Out of 11 crystals that contain selenium, we wanted the one whose bulk modulus is 40 GPa, give or take 3 GPa. Each candidate was calculated in turn with MACE-MPA-0, using MACE. Earlier calculations give the mean nearest-neighbour distance for every candidate, listed here:

```
candidate	structure	mean nearest-neighbour distance (Å)
NaHfCu3Se4	P-43m	2.543
Mn5CdSe6	C2/m	2.709
Cs2Pd2PtSe4	Fmmm	2.767
Na2MgSeS	I2_12_12_1	2.690
MgCd3Se4	P3m1	2.659
Zn2TeSe	Pmn2_1	2.540
SrNbSeO2	P4/mmm	2.340
TiCdSeO2	P4/mmm	2.237
NaGaSe2	I-42d	2.560
Zn4TeSeO2	P-42m	2.188
MgZn3Hg2Se6	P1	2.534
```

For crystals that contain selenium, earlier results suggest a trend: the mean nearest-neighbour distance and the bulk modulus tend to move in opposite directions, so those with a larger mean nearest-neighbour distance mostly have a lower bulk modulus. This guides which one to pick.

The search begins with TiCdSeO2. Its bulk modulus is 97 GPa. Too high, so the next choice is a crystal whose mean nearest-neighbour distance is larger. That is MgCd3Se4, at 2.659 Å, and it comes out at 41 GPa. This is close enough to the target of 40 GPa, so the search ends here, after two runs.